You wanted to know what share of W replaced by Mo brings the lattice parameter a of WO3 (P6/mmm) to 7.4572 Å, give or take 0.0005 Å. I ran PBE calculations in SIESTA to find out. The set-up only allows runs at 0, 33.3, 66.7 and 100 %, so I can't check any intermediate values.

A first calculation at 100 % came out at 7.4481 Å. The opening run took the setting at one limit of the range and fell short. Every remaining candidate therefore lay on one side, and 66.7 % came next, giving 7.4501 Å. Still short of the target, though heading the right way, so I pushed on to 33.3 % and got 7.4518 Å. That was the right direction but not far enough. Continuing to 0 % gave 7.4572 Å. That falls within the tolerance, so no further runs were needed.

In case it's useful, here is the full set of runs, in the order they were done.

```
share replaced (%)   a (Å)
100                 7.4481
66.7                7.4501
33.3                7.4518
0                   7.4572
```